We want the biaxial strain in the (100) plane that brings the strain normal to the plane of ZrPtS4 (C2/m) to -1.095 %, to within 0.100 %. Calculations with PET-OMat-S+D3(BJ) in UPET are used to find it. The available settings are -1.5, -0.75, +0.75 and +1.5 %. Calculations at any other setting cannot be requested.

At -1.5 %, the first calculation gives 1.195 %. The current value is too high. Since a crystal that is stretched in a plane usually gets thinner across it, the next setting has to lie on the side that corrects this, which is +0.75 %. It gives -0.531 %.

A linear estimate based on the last two runs points to about +1.49 %. At +1.5 %, the closest setting available, we obtain -1.076 %. The result is within the tolerance, which ends the search.